We have 9 films that contain tellurium and want one whose electron affinity is 4.2 eV, give or take 0.1 eV. The electron affinity is calculated with CP2K at the PBEsol level, one crystal at a time.

The table below lists the band gap of each candidate, taken from earlier calculations.

```
candidate,crystal structure,film,band gap (eV)
GePbTe2(100),–,"12 Å, Pb at the surface",0.3
NaLiGa2Te4(100),I-4,10.1 Å,1.5
InTlTe2(100),I4/mcm,12.6 Å,0.7
NaGaTe2(101),I4/mcm,13.0 Å,0.8
Zn5TeSe2S2(010),Imm2,8.0 Å,1.6
Pb4TeSe2S(100),C2/m,21.3 Å,0.6
Sn2Sb2Te5(010),Cm,6.2 Å,0.6
Ag6TeO6(11-20),R-3,10.3 Å,0.2
Pb5TeSe2S2(100),I4mm,4.3 Å,1.5
```

A helpful pattern from earlier results on films that contain tellurium is that a larger band gap usually comes with a smaller electron affinity. We follow it when choosing. First, Ag6TeO6(11-20): the calculation gives 5.0 eV. Since the value is too high, we look for a larger band gap. NaGaTe2(101) has 0.8 eV, and its result is 4.2 eV. The result is near enough to 4.2 eV, and this crystal is the one we wanted.